Using PBEsol in VASP 6.6.1, we looked for the strain along [100] under uniaxial stress at which the volume per atom of HfO2 (Pca2_1) comes to 10.936 Å³, allowing a deviation of 0.010 Å³. Calculations are available only at -2, -1, 0, +1 and +2 %, so the answer is limited to these settings.

A first calculation at -2 % yields 10.784 Å³. So far the result is too low. Because stretching a crystal usually gives it more volume, the search continued with 0 % and obtained 10.885 Å³. From a straight line through the two latest points, the target should lie at about +1.0 %. The closest setting, +1 %, gives 10.937 Å³. The target, 10.936 Å³, is thus reached within the tolerance after three runs, and the search ends.